The pressure at which the lattice parameter a of AlNi3 (Fm-3m) reaches 5.505 Å, within 0.005 Å, was determined from PBEsol calculations performed with GPAW. Runs can be performed only at the settings 0, 3, 6 and 12 GPa, and no intermediate values are accessible.

The first calculation, performed at 0 GPa, yielded 5.604 Å. The value obtained so far was too high. Since pressure usually shortens the lattice parameters, the search moved to 3 GPa, which gave 5.577 Å.

A linear estimate from the previous two runs suggests 11.0 GPa. Accordingly, 12 GPa was chosen as the nearest available setting, yielding 5.506 Å. This result agrees with the target within the tolerance, so that no further runs were required.